**The shear modulus of crystals of space group Amm2 and the search for a match**

This search runs through 13 crystals of space group Amm2, one calculation at a time, until one has a shear modulus of 33 GPa, within 5 GPa. All calculations use PET-OMat-S in UPET.

Earlier calculations already provide the mean nearest-neighbour distance of each candidate, as listed below.

```
candidate   mean nearest-neighbour distance (Å)
TaCo4Ir2W                                 2.579
Y3Sc3FeSb2                                2.893
TiMn5Sn2                                  2.531
TiAl4Ni                                   2.596
Ti2AlCo2Ir                                2.559
TiTaAl4                                   2.727
MnWB2                                     2.039
GaIn3P4                                   2.485
GaB3P4                                    2.025
AlIn3BiAs3                                2.661
PdPtSi                                    2.455
HfTa6NbSi8                                2.665
CuAg11Sn4                                 2.929
```

For crystals of space group Amm2, earlier results suggest a useful rule: where the mean nearest-neighbour distance is larger, the shear modulus is mostly lower. This helps decide which candidate to try.

1. We start with GaB3P4. Its shear modulus is 94 GPa.
2. The last result lies above the target, which calls for a larger mean nearest-neighbour distance. The candidate PdPtSi, at 2.455 Å, yields 49 GPa.
3. A linear estimate from the two latest results suggests a mean nearest-neighbour distance of roughly 2.608 Å. Among those not yet tried, TiAl4Ni is nearest, with 2.596 Å. Its result is 69 GPa.
4. Contrary to what the mean nearest-neighbour distance suggested, TiAl4Ni takes the result further from the target. The rule of thumb has its limits, and we carry on. To bring the value down toward the target, we take Y3Sc3FeSb2, with a larger mean nearest-neighbour distance of 2.893 Å. Its result is 33 GPa.

The target of 33 GPa has now been reached closely enough, and this crystal ends the search after four runs.